We are looking for a crystal among 11 crystals that contain oxygen with a density of 7.812 g/cm³, give or take 0.200 g/cm³. Each candidate is calculated in turn with r2SCAN in VASP 6.6.1.

We already have the mean atomic mass for each candidate, so we list it here:

```
candidate,structure,mean atomic mass (u)
La2SiGeO7,Cm,44.59
Mg2HfGeO6,R3,39.57
Sr2TiSnO6,I4/m,43.78
NbAlO4,P2_12_12,30.65
CrMoO6,P4/mmm,30.49
BeO,P4_2/mnm,12.51
HfSn3O8,P-42m,55.22
WSnO5,C2,54.65
La2LuAlO6,R3,57.58
ZnCd3O4,Pmmm,58.33
BaZrO3,cubic perovskite,55.31
```

Earlier results for crystals that contain oxygen show that those with a higher mean atomic mass mostly have a higher density. We use that to pick the next candidate. Starting with La2LuAlO6, we get 6.888 g/cm³. The result is below the target, so we move to a higher mean atomic mass and try ZnCd3O4, at 58.33 u. It gives 7.822 g/cm³. The result falls inside the tolerance, so this crystal is the one we were after.